SrSe (rock salt): locating the pressure that yields a chosen lattice parameter a

Target for this series: a lattice parameter a of 6.1258 Å for SrSe (rock salt), within 0.0080 Å, by adjusting the pressure. Calculations are done with CHGNet 0.3.0+D3(BJ) in the chgnet package. No settings other than 0, 1, 2 and 4 GPa could be computed in this series.

At 4 GPa, the result was 6.0554 Å.

Given that pressure usually shortens the lattice parameters, a value that is too low indicates on which side the next setting should lie. Accordingly, 1 GPa was chosen and gave 6.1750 Å.

According to a linear estimate based on the last two runs, the target lies at about 2.2 GPa. The nearest possible setting is 2 GPa, and it gave 6.1312 Å.

The target is thus met within the tolerance, and the search concludes.